The question is at which share of Hg replaced by Mg the lattice parameter a of Cd2Hg8TeSeS8 (Pm) reaches 7.31 Å, within 0.01 Å. Calculations with PBEsol in VASP provide the answer. Calculations are available only at 0, 37.5, 62.5, 75 and 100 %, so the search is confined to these settings.

At 62.5 %, the initial run yields 7.12 Å. This is too low, and a single run does not show in which direction to move, so a second calculation is made at 100 %. It gives 7.08 Å. The last step went in the wrong direction, so the next calculation is made on the other side, at 37.5 %. It gives 7.19 Å. The last step went in the right direction but not far enough, so the next calculation is made further on, at 0 %. It gives 7.31 Å. This is close enough to the target of 7.31 Å, and the search ended after four runs.